This search concerns Mo2Te3S (P3m1): which biaxial strain in the (0001) plane brings its mean nearest-neighbour distance to 2.639 Å, within 0.001 Å? Each run is a calculation with rev-vdW-DF2 in VASP 6.6.1. Only the settings -1, 0, +1 and +2 % are available for runs.

The first run, at 0 %, gives 2.632 Å. It is known that stretching a crystal usually moves its atoms apart. With the current value too low, this points to +2 % as the next setting, which gives 2.645 Å.

From a straight line through the last two points, about +1.1 % is expected to meet the target. The nearest setting is +1 %, and it gives 2.639 Å. This value meets the tolerance, and no further runs are needed.

The runs described above are tabulated here in chronological order.

| strain (%) | mean nearest-neighbour distance (Å) |
|---|---|
| 0 | 2.632 |
| 2 | 2.645 |
| 1 | 2.639 |